Among 12 crystals of space group Cmmm, one with an effective hole mass of 2.06 mₑ (tolerance 0.07 mₑ) is sought. Each candidate is calculated in turn with mBJ in VASP 6.6.1. All structures had been relaxed with PBEsol first. Earlier calculations give the minimum direct gap of each candidate:

| candidate | minimum direct gap (eV) |
|---|---|
| ScNbO4 | 3.12 |
| NbGaO4 | 2.65 |
| HfSiO4 | 3.60 |
| GeTeO4 | 2.27 |
| HfTeO4 | 2.56 |
| ZrTeO4 | 2.36 |
| YNbO4 | 3.40 |
| HfGeO4 | 3.50 |
| NbBiO4 | 1.99 |
| ZrSiO4 | 2.67 |
| NbAsO4 | 0.86 |
| Mg5ZnSe6 | 1.92 |

Among crystals of space group Cmmm, a larger minimum direct gap has mostly gone with a larger effective hole mass in earlier results, and the choice follows this. The first run, for Mg5ZnSe6, gives 0.59 mₑ. The result is too low. YNbO4, with the larger minimum direct gap of 3.40 eV, follows and gives 2.72 mₑ. The last two results, joined by a straight line, point to a minimum direct gap near 2.94 eV. ScNbO4, at 3.12 eV, comes nearest and gives 2.38 mₑ. By a straight line through the last two results, the target lies at a minimum direct gap of about 2.86 eV, so ZrSiO4 (2.67 eV) is next: 2.03 mₑ. The result meets 2.06 mₑ within the tolerance, and this crystal is the one looked for.